# Tuning the minimum direct gap of LiNbCl6 (R-3) through the strain along [0001] under uniaxial stress

This search targets a minimum direct gap of 2.164 eV (within 0.005 eV) for LiNbCl6 (R-3) by varying the strain along [0001] under uniaxial stress. All runs use PBEsol in GPAW. I could only run calculations at -2.4, -1.6, -0.8 and 0 %, so the answer is restricted to these settings.

I begin at −2.4 %, where I find 2.065 eV.

I began at an extreme of the setting range and obtained a value below the target. That left settings on one side only, and I continued with −1.6 %, which yielded 2.097 eV.

A linear estimate from the last two points gives about +0.08 %. I therefore run at 0 %, the nearest available setting, and get 2.164 eV.

This is close enough to 2.164 eV to meet the tolerance, and I stopped there.